**Setting the minimum direct gap of Sn2TeSe (Pmn2_1) by variation of strain along [100] under uniaxial stress**

The question addressed was at what strain along [100] under uniaxial stress the minimum direct gap of Sn2TeSe (Pmn2_1) would be 1.12 eV, with a tolerance of 0.01 eV. It was answered by a series of evGW@r2SCAN calculations in VASP. The crystal structures had been relaxed beforehand with r2SCAN+rVV10. Runs were possible only at the following settings: 0, +0.8, +1.6 and +2.4 %.

At 0 %, the initial calculation yielded 1.17 eV.

Because the opening run sat at an extreme of the range and its result exceeded the target, the search continued from the one side left open. Setting +1.6 % was tried next and yielded 1.07 eV.

From a linear estimate based on the last two runs, the target was expected at about +0.80 %. The next run, at +0.8 %, gave 1.12 eV.

This met the target of 1.12 eV within the tolerance, and no further runs were made.